Which of the crystals with the wurtzite structure has the wanted maximum zone-centre phonon frequency without LO shift

Which of 11 crystals with the wurtzite structure has a maximum zone-centre phonon frequency without LO shift of 823.41 cm⁻¹, within 20.00 cm⁻¹? To find out, I calculated the maximum zone-centre phonon frequency without LO shift for one candidate at a time. I used PET-OMat-S+D3(BJ) in UPET.

Earlier calculations provide the volume per atom of all candidates. These values are listed below.

```
candidate  volume per atom (Å³)
CdSe                      28.73
BN                         5.87
GaAs                      22.96
InP                       25.56
ZnSe                      22.68
InAs                      28.61
BAs                       13.64
ZnS                       19.48
AlSb                      29.15
GaP                       20.20
CdS                       25.22
```

The choice of candidate follows earlier results. For crystals with the wurtzite structure, the maximum zone-centre phonon frequency without LO shift mostly falls as the volume per atom rises. For the first run, I chose ZnSe. Its calculated maximum zone-centre phonon frequency without LO shift is 218.10 cm⁻¹. The result falls short of the target. The next crystal needs a smaller volume per atom. BAs fits this with 13.64 Å³. Its result is 714.69 cm⁻¹. This is too low. The next choice is BN, which has a smaller volume per atom of 5.87 Å³. Its result is 1128.32 cm⁻¹. After three runs, no matching crystal was found. The search rule and the earlier results set the expected volume per atom between 5.87 Å³ and 13.64 Å³. However, no untried candidate has a volume per atom in this interval. The nearest result belongs to BAs, with a value of 714.69 cm⁻¹.